The mean nearest-neighbour distance of Zn2SeS (P3m1) is to be brought to 2.350 Å (tolerance 0.001 Å) by varying the pressure. Each run uses r2SCAN+D3(BJ) in the unnamed code. The calculations can be done at 0, 1, 2 and 3 GPa and at no other settings.

At 0 GPa the first run gives 2.360 Å. Current value: too high. Since pressure usually brings the atoms closer together, the next setting is 2 GPa. Result: 2.341 Å. From a linear estimate through the last two points, the target lies at about 1.1 GPa. The nearest setting available is 1 GPa, which gives 2.351 Å. The target was 2.350 Å, and this result is within tolerance. Done.